For FeCu6GeS8 (F-43m), the volume per atom is to be brought to 16.3 Å³, within 0.1 Å³, by choice of pressure. Each run is a calculation with PBEsol in VASP. Runs can be carried out at 0, 5, 10 and 20 GPa and at no other setting.

The first run, at 20 GPa, gives 14.7 Å³. With the value too low, the next setting is chosen on the side indicated by physics: pressure lowers the volume per atom. This gives 10 GPa, with the result 15.7 Å³. The linear estimate from the last two runs is about 4.0 GPa. The next run is at the nearest setting, 5 GPa, and gives 16.4 Å³. The tolerance is met, so no further run is needed.

The following table gives all runs in chronological order.

| pressure (GPa) | volume per atom (Å³) |
|---|---|
| 20 | 14.7 |
| 10 | 15.7 |
| 5 | 16.4 |